**Band gap across crystals that contain germanium: locating a match**

Here 8 crystals that contain germanium are searched for a band gap of 0.61 eV, within 0.07 eV. LDA runs in GPAW 26.7.0 take them one after another. Before these calculations, all structures had been relaxed with PBE.

Candidates with their known mean atomic mass:

```
candidate     structure  mean atomic mass (u)
WMoSi2Ge2          Cmmm                    80
SiGe3O8              P2                    31
ZrGeO4            P-4m2                    38
Mn6GeSnC2        P4/mmm                    54
CoNiSiGe         Pmc2_1                    55
K2Na2SiGeAs4         C2                    52
SiGe3O8            Cmmm                    31
ZnCdGe2O6            R3                    42
```

Earlier results for crystals that contain germanium show that a higher mean atomic mass mostly goes with a smaller band gap. This guides the choice.

1. The first candidate is CoNiSiGe. Its band gap comes out as 0.00 eV.
2. Below target, so ZnCdGe2O6 is chosen for its lower mean atomic mass of 42 u. It yields 1.54 eV.
3. Joining the last two results by a straight line points to a mean atomic mass of roughly 50 u. K2Na2SiGeAs4 lies nearest with 52 u and yields 0.60 eV.

With this result, the crystal sought is identified.